Finding the pressure that gives HgPbS2 (R3m) a chosen lattice parameter a

The task is to find the pressure at which the lattice parameter a of HgPbS2 (R3m) reaches 3.8756 Å, within 0.0060 Å. Calculations with r2SCAN+D3(BJ) in VASP 6.6.1 answer it. The search is limited to 0, 1.5, 3, 4.5 and 6 GPa. Runs cannot be made at any other setting.

At 0 GPa, the first calculation gives 3.9660 Å. So far the result is too high. Since pressure usually shortens the lattice parameters, the search moves to 1.5 GPa. That run gives 3.9316 Å. The last two runs define a straight line. It meets the target near 3.9 GPa. The run is made at 4.5 GPa, the nearest setting, and gives 3.8740 Å. This lies within the tolerance. The search took three runs.